Choice of biaxial strain in the (0001) plane for a set volume per atom of ZnCoO2 (P3m1)

Which biaxial strain in the (0001) plane gives ZnCoO2 (P3m1) a volume per atom of 10.707 Å³? The tolerance is 0.010 Å³. Runs with LDA in VASP settle this. Runs are available only at the following settings: -3, -2, -1 and 0 %.

Run one is at 0 %. It gives 10.983 Å³. The value so far is too high. It is known that stretching a crystal usually gives it more volume. The next setting is chosen on the side this points to. That setting is −1 %. It gives 10.876 Å³. Drawing a straight line through the last two results gives about −2.6 %. The closest setting available is −3 %. It yields 10.701 Å³. The tolerance is met. The search is complete after three runs.